Finding the pressure at which NbW2Mo (Pm) reaches a target Fermi velocity

The question is at which pressure the Fermi velocity of NbW2Mo (Pm) reaches 7.63 ×10⁵ m/s, within 0.01 ×10⁵ m/s. This can be answered with calculations using PBE in FLEUR MaX-R8.1. Before these calculations, the structures had been relaxed with a different method, r2SCAN. Runs can be set up at 0, 2, 4 and 6 GPa, but not at any setting other than these.

The first run, at 0 GPa, gives 7.52 ×10⁵ m/s. At an end of the range, the first value was too low. There is nothing further out to try, so the search steps inward to 2 GPa, where the value is 7.58 ×10⁵ m/s. Drawing a straight line through the last two points puts the target near 3.7 GPa. I used 4 GPa, the closest available setting, and got 7.63 ×10⁵ m/s. That counts as a match for the target, and the search is finished after three runs.